The question is at which share of Ta replaced by V the mean nearest-neighbour distance of ZrTaCN (P3m1) reaches 2.283 Å, within 0.005 Å. I answer it with SevenNet-l3i5 calculations in SevenNet. The set of settings I can compute is fixed to 0, 25, 50, 75 and 100 %, and no other setting can be checked.

I begin with a run at 25 % and obtain 2.252 Å. This is too low. With only one run, I cannot tell which way to go, so I try 0 % next. It gives 2.283 Å. This is close enough to 2.283 Å, so no further run is needed.